Using r2SCAN in VASP, I calculate the band gap of 8 crystals that contain magnesium one at a time until one reaches 2.33 eV within 0.10 eV.

I start from the known mean atomic mass of the candidates, listed here.

| candidate | structure | mean atomic mass (u) |
|---|---|---|
| MgHg3 | Cu3Au type | 157 |
| MgMn6Ge5Sn | P-6m2 | 64 |
| MgTa2O6 | Cmmm | 54 |
| MgZnAl2Ga2O8 | Imm2 | 29 |
| MgPb3S4 | Pm-3m | 97 |
| Mg5TeSe2S2 | Cm | 47 |
| K4MgNi3F12 | Im-3m | 29 |
| BaMg2Sb2 | I4/mmm | 86 |

In earlier results for crystals that contain magnesium, the band gap mostly went down when the mean atomic mass went up. This guides the search.

The first candidate is MgHg3, with a band gap of 0.00 eV. That is too low, so I take a crystal with a lower mean atomic mass next: MgPb3S4, whose mean atomic mass is 97 u. It gives 0.29 eV. Below the target. A crystal with a lower mean atomic mass comes next, Mg5TeSe2S2 with 47 u, giving 2.34 eV. The result lies within the tolerance, so this crystal is the one sought.